# Identifying a crystal among films with (111) faces with a required electron affinity

This brief records a search among 14 films with (111) faces for an electron affinity of 1.962 eV (tolerance 0.100 eV). Each candidate is calculated in turn with VASP 6.6.1 at the PBEsol level.

Values of the band gap, known from earlier calculations, are listed for all candidates below.

| candidate | crystal structure | film | band gap (eV) |
|---|---|---|---|
| Ag2O(111) | Pn-3m | 13.6 Å | 0.287 |
| Cs2HfCl6(111) | Fm-3m | 11.9 Å | 4.206 |
| Ca3Cl2F4(111) | – | 9 Å, Cl at the surface | 5.607 |
| CaF2(111) | fluorite | 9.4 Å | 6.779 |
| Cs2SeBr6(111) | Fm-3m | 18.5 Å | 1.855 |
| Cs2SnBr6(111) | Fm-3m | 18.7 Å | 1.430 |
| Cs2SnCl6(111) | Fm-3m | 11.9 Å | 2.790 |
| C(111) | diamond | 4.1 Å, H-capped | 3.052 |
| Ge4Br(111) | – | 13 Å, H-capped, Br at the surface | 0.160 |
| Si3Cl(111) | – | 9 Å, H-capped, Cl at the surface | 0.810 |
| Mg2Ge(111) | antifluorite | 11.0 Å | 0.472 |
| Si4Br(111) | – | 13 Å, H-capped, Br at the surface | 0.682 |
| Si3Br(111) | – | 9 Å, H-capped, Br at the surface | 0.753 |
| K2S(111) | antifluorite | 12.7 Å | 2.161 |

Previous calculations on films with (111) faces show that a smaller electron affinity is mostly found together with a larger band gap. The next candidate is chosen with this in mind. For the first candidate, Cs2SnCl6(111), the electron affinity comes out as 4.048 eV. The last value being too high, Ca3Cl2F4(111) follows, with a larger band gap of 5.607 eV. It returns 2.936 eV. The value lies above the target. Moving to a larger band gap, the next choice is CaF2(111) (band gap: 6.779 eV), with the result 1.326 eV. Result: no crystal found. Judging by the results so far and the rule that guided the search, the band gap of the sought crystal is expected to lie between 5.607 eV and 6.779 eV. No untried candidate lies in this interval. The closest result was 1.326 eV, for CaF2(111).